LiSbS2 (R-3m): finding the strain along [11-20] under uniaxial stress for a given volume per atom

Task: determine the strain along [11-20] under uniaxial stress for which the volume per atom of LiSbS2 (R-3m) equals 19.93 Å³ to within 0.01 Å³, using PBEsol calculations in VASP. Restrict the search to -1, 0, +1 and +2 %, since these are the only settings at which runs can be carried out.

The first run, at 0 %, gives 19.75 Å³. At present the value is too low. It is known that stretching a crystal usually gives it more volume, so the search moves to +2 %. This gives 19.94 Å³. That lies within the tolerance, and the search is complete after two runs. Interpolation between the runs puts the exact value of 19.93 Å³ at about +1.89 %.